The aim is to find the biaxial strain in the (111) plane at which LaRu4P12 (Im-3) reaches a density of 5.82 g/cm³, to within 0.01 g/cm³. We use r2SCAN calculations, run in VASP 6.6.1. The settings we can compute are limited to -2.4, -1.6, -0.8 and 0 %.

At -2.4 %, the first run gives 5.96 g/cm³. The value so far is too high. Since stretching a crystal usually lowers its density, the next setting to try is -0.8 %, which gave 5.83 g/cm³. That is inside the tolerance for a target of 5.82 g/cm³, so we stop after two runs.